We require the pressure that brings the lattice parameter b of HfSiO4 (Cmmm) to 6.5074 Å (tolerance 0.0020 Å). Runs were made with MACE at the MACE-MPA-0 level. Only the settings 0, 1.5, 3 and 4.5 GPa are available for calculation.

The initial run was made at 4.5 GPa and gave 6.4921 Å. It is known that pressure usually shortens the lattice parameters. As the present value is too low, the next run uses 3 GPa, which returns 6.5077 Å.

The target is met at 3 GPa, with 6.5077 Å. The search took two runs. An interpolation between the results places an exact 6.5074 Å at about 3.03 GPa.